The volume per atom of NbVO4 (Cmmm) is to be brought to 10.966 Å³, within 0.020 Å³, by choosing the biaxial strain in the (100) plane. Calculations use PBE in VASP. Only the settings -1, -0.5, 0, +0.5 and +1 % are available for calculation.

The first run, at +1 %, gives 11.337 Å³. The last result was too high. The relevant physical fact is that stretching a crystal usually gives it more volume. Accordingly, 0 % was chosen next. This run gave 11.152 Å³. The last two runs, joined by a straight line, point to about -1.01 %. The closest available setting, -1 %, gives 10.968 Å³. The deviation from 10.966 Å³ is within the tolerance. In total, the search took three runs.